Among 13 films with (110) faces, I search for an ionisation energy of 5.5 eV within 0.1 eV, using HSE06 in VASP for one candidate after another. All structures come from an earlier relaxation with PBEsol. Earlier calculations provide the band gap for each candidate, as follows.

| candidate | crystal structure | film | band gap (eV) |
|---|---|---|---|
| AlAs(110) | zinc blende | 10.0 Å | 1.395 |
| AlN(110) | rock salt | 7.2 Å | 1.910 |
| InAs(110) | zinc blende | 4.3 Å | 2.175 |
| ScPdSb(110) | half-Heusler | 4.4 Å | 0.874 |
| InN(110) | zinc blende | 10.6 Å | 1.107 |
| ZrPtSn2Te8(110) | – | 11 Å, Zr at the surface | 0.426 |
| TiSiO4(110) | Imm2 | 4.9 Å | 1.706 |
| NaLiCl2(110) | P4/mmm | 13.4 Å | 6.579 |
| CsCl(110) | rock salt | 9.7 Å | 5.433 |
| CaTe(110) | rock salt | 4.5 Å | 2.988 |
| Cs2Ga2Br3Cl3(110) | Fmm2 | 7.5 Å | 3.659 |
| BeSe(110) | zinc blende | 5.4 Å | 2.649 |
| AlAgS2(110) | I-42d | 8.0 Å | 3.210 |

Among films with (110) faces, those with a larger band gap have mostly shown a higher ionisation energy in earlier results. I relied on this when selecting candidates.

I start with AlAgS2(110), whose ionisation energy comes out at 6.8 eV. Since the value is above the target, I choose ScPdSb(110), whose band gap is smaller at 0.874 eV. Its result is 4.1 eV. A straight line through the last two results puts the target at a band gap of about 2.085 eV. Of the remaining candidates, InAs(110) comes nearest (2.175 eV), and it gives 5.5 eV. It matches the target of 5.5 eV, so the search ends with this crystal.